Search among films that contain lithium for a crystal with a given band gap

Aim: a crystal among 11 films that contain lithium with a band gap of 2.83 eV, within 0.20 eV. Method: r2SCAN in the unnamed code, one candidate at a time. For each candidate the mean nearest-neighbour distance is available from earlier calculations and is listed here.

```
candidate           crystal structure                    film  mean nearest-neighbour distance (Å)
LiNbO3(11-20)                     R3c                   5.2 Å                               1.8696
Li2Ga4PtRh(10-10)                R-3m                   6.3 Å                               2.5557
LiCu2F5(001)                     Cmcm                  14.6 Å                               1.8738
Li5Ga5Te8S2(11-20)                  –  11 Å, S at the surface                               2.4552
Li2SiO3(110)                   Cmc2_1                   9.2 Å                               1.6849
LiAgCl2(10-10)                   R-3m                   5.4 Å                               2.4335
Li2O(001)                        Pnma                  14.6 Å                               1.9063
Li2ScInO4(100)                  I-4m2                   4.2 Å                               2.0968
Li2GaAu(110)                    F-43m                   8.7 Å                               2.5962
LiHf2Cd(110)                        –  9 Å, Li at the surface                               2.9224
LiInO2(100)                  I4_1/amd                   4.3 Å                               2.1339
```

I guide the choice by a trend seen in earlier results for films that contain lithium: those with a larger mean nearest-neighbour distance mostly have a smaller band gap.

1. My first calculation is for Li5Ga5Te8S2(11-20). It gives 1.15 eV.
2. With the result below the target, I go to a smaller mean nearest-neighbour distance and calculate Li2ScInO4(100) (2.0968 Å). It gives 2.96 eV.

With this crystal the target is met, and I end the search after two runs.